Finding a crystal with a given density among crystals of space group P-3m1 that contain germanium

Which of 11 crystals of space group P-3m1 that contain germanium has a density of 3.975 g/cm³, within 0.200 g/cm³? To answer this, PBEsol calculations are run in Quantum ESPRESSO 7.5 on one candidate after another.

The mean atomic mass of every candidate is already known and is listed in the following table.

| candidate | mean atomic mass (u) |
|---|---|
| V2Ge2Te5 | 98 |
| SiGe2 | 58 |
| GePb2S3 | 97 |
| Fe3Co6Si2Ge | 54 |
| GeSn | 96 |
| K2GeF6 | 29 |
| GeSn2Te2Se | 107 |
| Ge6SeS5 | 56 |
| TiGeO4 | 31 |
| La2Zn3Ni2Pd2Ge3 | 85 |
| SiGe | 50 |

Earlier results for crystals of space group P-3m1 that contain germanium indicate that a higher mean atomic mass mostly goes together with a higher density. The choice of candidates was based on this.

The search begins with K2GeF6, for which the calculation gives 3.456 g/cm³. This is too low, so a crystal with a higher mean atomic mass is tried next: TiGeO4, whose mean atomic mass is 31 u. It gives 2.261 g/cm³. For TiGeO4, the value moved away from the target rather than towards it. The mean atomic mass therefore does not determine the outcome on its own, and the search goes on. Since the result lies below the target, the next candidate should have a higher mean atomic mass. This is Ge6SeS5, with 56 u, and its calculation gives 4.812 g/cm³. A straight line through the last two results puts the target at a mean atomic mass of about 48 u. Of the remaining candidates, SiGe comes nearest, with 50 u, and it gives 3.933 g/cm³. This crystal therefore meets the target of 3.975 g/cm³, and no further candidates need to be examined.